# Search over share of S replaced by Se for a target film height of MoTeS (single layer)

This search looked for the share of S replaced by Se that brought the film height of MoTeS (single layer) to 3.823 Å, within 0.005 Å, using PBEsol calculations in the unnamed code. Only 0, 33.3, 66.7 and 100 % were available as settings for the runs.

The first calculation was done at 66.7 % and gave 3.733 Å. Since the result was too low and a single run did not show the direction, 100 % was tried next. The value there was 3.728 Å.

The step had been in the wrong direction. A run at 0 %, on the opposite side, gave 3.822 Å. Since this lay within the tolerance, the search was complete.